Our aim was to tune the pressure until the lattice parameter b of NaLaTi2O6 (Pmm2) came within 0.0060 Å of 7.8026 Å. All runs were done in MACE 0.3.16 with MACE-MPA-0. The runs were limited to 0, 2.5, 5, 7.5 and 10 GPa, so no other settings were available to us.

At 0 GPa, the result is 7.8719 Å. Since pressure usually shortens the lattice parameters and our value was too high, it made sense to try 5 GPa next. That run gave 7.8181 Å. A straight line through the last two runs reaches the target at about 6.4 GPa. The nearest setting we can use is 7.5 GPa, and it gives 7.7892 Å. In the end no setting worked. The settings 5 GPa and 7.5 GPa are neighbours, and 7.8026 Å falls between their results, yet both miss the tolerance. The nearest is 7.5 GPa, giving 7.7892 Å, and a linear interpolation puts the target at roughly 6.3 GPa.